At which pressure does the lattice parameter b of Zr3HfO8 (Cmmm) come to 10.110 Å, within 0.005 Å? Calculations with PET-MAD-S 1.6 in UPET are used to answer this. The available settings are limited to 0, 2, 4 and 6 GPa.

At 4 GPa, the first calculation gives 10.098 Å. So far the result is too low. It is known that pressure usually shortens the lattice parameters. This points to 0 GPa as the next setting, and it gives 10.150 Å.

Runs at 0 GPa and 4 GPa lie on either side of the target, so 2 GPa is tried in between, giving 10.124 Å. The results for 2 GPa and 4 GPa enclose 10.110 Å, yet both fall outside the tolerance, and these two settings are neighbours. The best available result is therefore 10.098 Å, from 4 GPa. On a straight line between the two, the target is reached at about 3.1 GPa.